This section follows a search for the strain along [1-100] under uniaxial stress at which the volume per atom of ZnSe (P6_3mc) equals 22.744 Å³ within 0.020 Å³, using PET-MAD-S 1.6 in UPET. Runs exist for -1.5, 0, +1.5 and +3 % and for no other settings, so the question has to be answered on this grid.

At -1.5 %, the starting point, the result is 22.592 Å³.

As stretching a crystal usually gives it more volume, and the present value is too low, the search moves towards +1.5 %. With this setting we obtain 22.898 Å³.

From a straight line through the two latest points, the target should lie near 0.0 %. The closest setting available, 0 %, yields 22.750 Å³.

This agrees with the target within the tolerance, which concludes the search.